Using PBEsol in VASP, runs on BiFeO3 (R3m) are made at several values of pressure until the density comes to 9.525 g/cm³, within 0.050 g/cm³. Calculations could be carried out only at the following settings: 0, 4, 8 and 12 GPa.

The initial run at 0 GPa returned 8.823 g/cm³. It is known that pressure raises the density. As the present value is too low, the search moved to 4 GPa, which gave 9.264 g/cm³. A straight line through the last two runs reaches the target at about 6.4 GPa. The nearest available setting, 8 GPa, gave 9.545 g/cm³. The result agrees with the target of 9.525 g/cm³ within the tolerance, so no further runs are needed. The search took three runs.